Among 9 crystals of four elements, one with a bulk modulus of 76.2 GPa, within 6.0 GPa, is sought. Calculations use PET-OMat-S in UPET 0.3.1, for one candidate at a time.

The volume per atom of each candidate is known from earlier calculations. The values are listed below.

<table>
<tr><th>candidate</th><th>structure</th><th>volume per atom (Å³)</th></tr>
<tr><td>ScAlCdAg</td><td>F-43m</td><td>19.2</td></tr>
<tr><td>Mg2Cu4Te3S3</td><td>P3m1</td><td>23.3</td></tr>
<tr><td>Sc3Al3Ga2Ru</td><td>P-62m</td><td>17.8</td></tr>
<tr><td>ZnCdHgSe3</td><td>C222_1</td><td>28.0</td></tr>
<tr><td>Mn2PtRuP2</td><td>Pmn2_1</td><td>13.6</td></tr>
<tr><td>Al5Co2NiIr2</td><td>P2/m</td><td>12.6</td></tr>
<tr><td>CaLi3MnP3</td><td>R-3</td><td>18.0</td></tr>
<tr><td>Al3GaSb3As</td><td>R3m</td><td>28.4</td></tr>
<tr><td>TiTa2NbCo8</td><td>P3m1</td><td>12.5</td></tr>
</table>

Among crystals of four elements, earlier results link a larger volume per atom to a lower bulk modulus in most cases. This guides the search. The search begins with Mg2Cu4Te3S3, which gives a bulk modulus of 55.2 GPa. Too low. The next candidate should have a smaller volume per atom. ScAlCdAg, at 19.2 Å³, gives 73.4 GPa. This is the crystal that was looked for. The search took two runs.